### Adjusting share of Ga replaced by In to reach a target mean nearest-neighbour distance in GaS (single layer)

We want the share of Ga replaced by In at which GaS (single layer) has a mean nearest-neighbour distance of 2.4739 Å, to within 0.0090 Å. The runs below use PBE in GPAW 26.7.0. Only the settings 0, 25, 50, 75 and 100 % can be used here, so any value in between has to be judged from these runs.

We start at 0 %. This gives 2.3718 Å. We began at the edge of the range of settings, and the value fell short. The search can only continue on the remaining side, and the next candidate is 50 %, giving 2.4072 Å. Since the last step moved toward the target without reaching it, we go further, to 75 %, and obtain 2.4765 Å. This falls inside the tolerance, so no further runs are needed. In total the search took three runs. For reference, interpolating between the runs puts exactly 2.4739 Å at about 74.1 %.